**Search for the biaxial strain in the (0001) plane that yields a specified density in AuPd (R-3m)**

The aim is to identify the biaxial strain in the (0001) plane for which the density of AuPd (R-3m) equals 16.13 g/cm³ to within 0.01 g/cm³. This is addressed by calculations with UPET 0.3.1 at the PET-OMAD-S level. The settings accessible to the calculations are restricted to -0.5, 0, +0.5 and +1 %.

The first calculation, at 0 %, gives 16.05 g/cm³. The last value was found to be too low. This points to the side of -0.5 %, because stretching a crystal usually lowers its density, and a value of 16.13 g/cm³ was obtained with that setting. Since the deviation from 16.13 g/cm³ is within the tolerance, this setting was accepted and the search was terminated after two runs.